Finding the biaxial strain in the (0001) plane at which VB2 (P6/mmm) reaches a target mean nearest-neighbour distance

The aim of this numerical experiment is to find the biaxial strain in the (0001) plane at which the mean nearest-neighbour distance of VB2 (P6/mmm) reaches 1.896 Å, within 0.002 Å, using PBEsol calculations in Quantum ESPRESSO. The setup permits computations at -2.4, -1.6, -0.8 and 0 %, and no further settings are included in the series.

The search opens with a run at -1.6 %, which gives 1.885 Å. As the current result is too low and stretching a crystal usually moves its atoms apart, the search continues on the side this indicates, with -0.8 %. That run gives 1.896 Å. With this value inside the tolerance, the search is complete after two runs.